For KH (rock salt), the pressure is sought at which the effective hole mass comes to 0.97 mₑ, with a tolerance of 0.01 mₑ. Each run is a PBEsol calculation in Quantum ESPRESSO. Calculations are available only at 0, 1.5, 3 and 6 GPa.

A first calculation at 3 GPa yields 0.89 mₑ. Since the result is too low and its dependence on the setting is not yet known, a second run follows at 6 GPa. It yields 0.79 mₑ. A straight line through the previous two results crosses the target at about 0.6 GPa. Taking the nearest available setting, 0 GPa, yields 1.08 mₑ. The target lies between the results at 0 GPa and 3 GPa, so the next run is made at 1.5 GPa, which lies between them. It gives 0.97 mₑ. This lies within the tolerance, and the search ends after four runs.

The table that follows gives each run from the preceding description in chronological order.

```
pressure (GPa),hole mass (mₑ)
3,0.89
6,0.79
0,1.08
1.5,0.97
```